**Candidates among crystals that contain fluorine with a prescribed maximum zone-centre phonon frequency without LO shift**

Among 11 crystals that contain fluorine, one with a maximum zone-centre phonon frequency without LO shift of 183.9 cm⁻¹, within 10.0 cm⁻¹, was searched for by calculating candidates one by one with PBE+D3(BJ) in the unnamed code.

Values of the mean nearest-neighbour distance from earlier calculations are available for all candidates and are collected in the table below.

\begin{tabular}{lrr}
\hline
candidate & structure & mean nearest-neighbour distance (Å) \\
\hline
TaF5 & I4/m & 1.9070 \\
InAuF4 & Cmmm & 2.1545 \\
SnF4 & I4/mmm & 1.9687 \\
KYI2F2 & R3m & 2.6363 \\
GePbF8 & C2/m & 1.9009 \\
SrBiS2F & P4/nmm & 2.5643 \\
ZrHfF8 & C222 & 2.1234 \\
GeSnF8 & C2/m & 1.8651 \\
BaSnF4 & P4/nmm & 2.3428 \\
AlAuF4 & Cmmm & 1.9201 \\
KF & rock salt & 2.6734 \\
\hline
\end{tabular}

Guided by earlier results for crystals that contain fluorine, candidates were chosen on the basis that a larger mean nearest-neighbour distance mostly goes with a lower maximum zone-centre phonon frequency without LO shift among them. We began with AlAuF4, whose maximum zone-centre phonon frequency without LO shift comes out as 614.9 cm⁻¹. Next, KF was chosen for its larger mean nearest-neighbour distance of 2.6734 Å, since the previous value was too high. It yields 183.0 cm⁻¹. The search among crystals stopped here, with the sought crystal identified after two runs.